Crystals of the CsCl type and their densities: finding the one we needed

Among 16 crystals of the CsCl type, we looked for a crystal whose density came to 7.9 g/cm³, to within 0.4 g/cm³, running r2SCAN in GPAW for one candidate at a time.

The mean atomic mass of every candidate was already known and was listed as follows.

```
candidate	mean atomic mass (u)
LiZn	36.16
MnCo	56.94
NaCl	29.22
PbSe	143.09
CoPd	82.68
AlIr	109.60
ScRu	73.01
ZrIr	141.72
AlAu	111.98
TiAg	77.87
ZnPd	85.90
CuAu	130.26
InSb	118.29
TiFe	51.86
ZnRh	84.14
GaNi	64.21
```

The choice was guided by earlier results for crystals of the CsCl type, where those with a higher mean atomic mass mostly also had a higher density. Our first calculation was for PbSe and gave a density of 8.9 g/cm³. Since the result was above the target, we moved to a lower mean atomic mass and took CuAu (130.26 u), which gave 14.7 g/cm³. For CuAu the value went the wrong way, which showed that mean atomic mass did not tell the whole story. The search continued. To bring the value down, the next pick had a lower mean atomic mass. It was MnCo, whose mean atomic mass was 56.94 u, and the result was 8.2 g/cm³. That matched the target of 7.9 g/cm³, and the search ended after three runs.